# Finding the strain along [100] under uniaxial stress that gives ZrCl4 (P2/c) a chosen uniaxial stress

The aim is to find the strain along [100] under uniaxial stress at which the uniaxial stress of ZrCl4 (P2/c) reaches 0.119 GPa, within 0.030 GPa. Calculations with PBE+D3(BJ) in VASP 6.6.1 answer this. Runs could be carried out at -2.4, -1.2, +1.2 and +2.4 % and at no other setting.

Starting at +2.4 %, the calculation returns 0.266 GPa. The last result was too high. The correction follows from the fact that more stretching needs more tensile stress. The next run was made at +1.2 %. This gave 0.140 GPa. This value is within the tolerance. The search ends after two runs.